The biaxial strain in the (0001) plane at which Co3RuSi4 (R3) reaches a given strain normal to the plane

Question: at which biaxial strain in the (0001) plane does the strain normal to the plane of Co3RuSi4 (R3) reach -1.45 %, within 0.20 %? Calculations with MACE-MPA-0 in MACE answer it. Only the following settings are available: -2, -1, +1 and +2 %.

Start at -2 %. Result: 1.66 %. Because a crystal that is stretched in a plane usually gets thinner across it and the current value is too high, the next setting to try is -1 %. This yields 0.79 %. The last two runs define a straight line. It hits the target near +1.6 %. The run at +2 %, the nearest setting, gives -1.39 %. That meets the tolerance, and the search stops after three runs.